The question is at which biaxial strain in the (001) plane the effective hole mass of BaFe2S4 (I4/m) reaches 2.00 mₑ, within 0.03 mₑ. We answer it with PBE calculations in GPAW. The settings we can actually compute are 0, +0.8, +1.6 and +2.4 %, and no others.

Starting from 0 %, we obtain 2.49 mₑ. The first run used an end of the available range and gave a value above the target. Only settings on one side remain, so +1.6 % is run next. It gives 2.09 mₑ. Right direction, too short a step. At +2.4 %, further on, we get 1.98 mₑ. That is inside the tolerance. No further runs are needed. An interpolation between the runs puts the exact target, 2.00 mₑ, near +2.255 %.